Memo: which of the crystals of space group I-4 meets the wanted band gap

I want to find which of the 16 crystals of space group I-4 reaches a band gap of 2.58 eV, within 0.20 eV. To answer this I calculate one candidate at a time with r2SCAN in GPAW 26.7.0. The geometries come from an earlier relaxation with PBEsol. The table below gives the known mean atomic mass of each candidate.

```
candidate   mean atomic mass (u)
NaLi3H8N4                   6.74
MgAu2SnS4                  83.15
Al2CdSe4                   68.89
GaInCu2Se4                 78.44
In2HgTe4                  134.38
SrW2PbO8                   65.87
NaAgRe2O8                  52.61
Au2GePbSe4                123.71
Li2GaInTe4                 88.60
GaInNiTe4                 107.66
CaIn2Se4                   83.66
ZrHfSiGeO8                 41.54
ZnCu2GeS4                  49.17
Li2GePbTe4                100.51
SiGe5Sn2                   78.58
BPO4                       17.63
```

Earlier results for crystals of space group I-4 show that those with a higher mean atomic mass mostly have a smaller band gap. This relation guides the choice among the candidates.

Starting with ZrHfSiGeO8, I obtain a band gap of 4.95 eV. Since the result is above the target, I picked a crystal with a higher mean atomic mass: GaInCu2Se4, at 78.44 u. It gives 0.32 eV. From the last two runs, a straight line reaches the target at a mean atomic mass of about 60.43 u. I took SrW2PbO8 (65.87 u), the nearest one left, and got 3.73 eV. Linear estimate from the last two results: a mean atomic mass of about 70.11 u. Nearest remaining candidate: Al2CdSe4, with 68.89 u. Result: 2.70 eV. The result meets the target value 2.58 eV, so this is the crystal I was looking for.